### A screen of crystals of space group Cm by band gap

The target is a band gap of 0.941 eV, within 0.080 eV. There are 11 crystals of space group Cm to choose from. Candidates are calculated one by one, using HSE06 in VASP. Before these calculations, the structures were relaxed. The method for that step was r2SCAN. The table below shows the known mean atomic mass of each candidate.

| candidate | mean atomic mass (u) |
|---|---|
| Cu2HgGeTeS3 | 78.01 |
| GaIn4Sb3As2 | 104.41 |
| GaAuHg2Se3S | 117.11 |
| Ta2Nb2CN3 | 75.22 |
| Cd2GeSnAsP3 | 73.00 |
| Sc2SiSnO7 | 31.70 |
| AlGa3PN3 | 38.64 |
| HgCdSe2 | 117.74 |
| Zn3Ga3Sb2AsS3 | 68.33 |
| ScGaIn2N4 | 50.04 |
| Mg2ZnHgTe3S | 91.18 |

Among crystals of space group Cm, a higher mean atomic mass mostly goes with a smaller band gap. Earlier results show this. We use it to pick the next candidate. The first candidate is Sc2SiSnO7. Its band gap comes out at 5.854 eV. The value is too high. The next crystal, HgCdSe2, has a higher mean atomic mass: 117.74 u. It gives 0.664 eV. A linear estimate from the last two results gives a mean atomic mass of about 113.15 u. GaAuHg2Se3S is nearest among those left. Its mean atomic mass is 117.11 u, and it gives 0.484 eV. GaAuHg2Se3S shows the limits of the guide. Its result is further from the target. The mean atomic mass does not explain everything. The search goes on. As the value is too low, a candidate with a lower mean atomic mass is selected, namely GaIn4Sb3As2, with 104.41 u. Its result is 0.201 eV. This step went the wrong way. GaIn4Sb3As2 was chosen for its mean atomic mass, but the result moved away. The mean atomic mass alone does not decide. The search continues. As the result falls short of the target, we turn to a crystal with a lower mean atomic mass, namely Cu2HgGeTeS3 (78.01 u), which yields 0.880 eV. This is the crystal we were looking for.